### Locating a crystal with a specified ionisation energy among films with (11-20) faces

The aim is to find, among 14 films with (11-20) faces, one with an ionisation energy of 5.46 eV within 0.10 eV. Candidates are calculated one by one using optB88-vdW in CP2K. These calculations start from structures that had already been relaxed with r2SCAN. The band gap of each candidate is known from earlier calculations and is listed below.

```
candidate         crystal structure    film  band gap (eV)
TaSiC2(11-20)                   R3m   6.4 Å          0.227
GaCuO2(11-20)                  R-3m   4.5 Å          0.538
GaInAs2(11-20)                  R3m   6.2 Å          0.406
Al4PN3(11-20)                  P3m1   6.5 Å          1.585
ZnCd4Te5(11-20)                 R3m   6.8 Å          1.611
NaSbO3(11-20)                   R-3   5.3 Å          2.342
Sr2Au2AsP(11-20)              P-6m2   4.4 Å          0.647
ZnHgSeS(11-20)                 P3m1   6.1 Å          1.603
BaAgAs(11-20)              P6_3/mmc   9.0 Å          0.349
Cs2O(11-20)                    R-3m  10.3 Å          0.720
SrBi2O6(11-20)                P-31m   5.6 Å          0.919
InBP2(11-20)                    R3m   7.3 Å          0.690
Sc3AlN4(11-20)                 R-3m   6.2 Å          1.222
Al2GaAsP2(11-20)               P3m1   7.8 Å          1.385
```

The choice of candidate is guided by earlier results for films with (11-20) faces: in these, the band gap and ionisation energy mostly rise together, so a larger band gap points to a higher ionisation energy.

The calculation for NaSbO3(11-20), the first candidate, yields an ionisation energy of 6.99 eV. The result lies above the target. We therefore move to a smaller band gap and try ZnCd4Te5(11-20) (1.611 eV), which gives 5.39 eV. The result for ZnCd4Te5(11-20), 5.39 eV, lies close enough to 5.46 eV, and the search ends after two runs.